## Finding the strain along [110] under uniaxial stress that gives ZrO2 (P4_2/nmc) the wanted minimum direct gap

The question is simple to state: what strain along [110] under uniaxial stress gives ZrO2 (P4_2/nmc) a minimum direct gap of 5.562 eV, to within 0.020 eV? Calculations with G0W0@PBE in VASP 6.6.1 provide the answer. All structures come from an earlier relaxation with PBEsol. I can only run the calculation at the following settings: 0, +1.2, +2.4 and +3.6 %.

I begin at +2.4 %, which gives 5.430 eV. This falls short of the target. To learn which way the value moves, I need a second run, and at +3.6 % I get 5.281 eV.

A linear estimate based on the last two runs gives about +1.3 %. Since +1.2 % is the nearest setting available, I run it and find 5.567 eV. The result is close enough to the target, so I end the search after three runs.